I looked for the biaxial strain in the (0001) plane that gives AlGa3O6 (R3) a density of 5.74 g/cm³, allowing 0.01 g/cm³ either way. The calculations use PET-OMAD-S in UPET. The available runs cover -0.8, 0, +0.8 and +1.6 % and nothing in between.

Starting at 0 %, I obtain 5.85 g/cm³. At this point the value was too high, and it is known that stretching a crystal usually lowers its density. Following that, I tried +0.8 %, which gave 5.79 g/cm³.

A linear estimate gives about +1.47 %. The nearest available setting is +1.6 %, and there the value is 5.74 g/cm³. This result meets the target within the tolerance, and three runs were enough.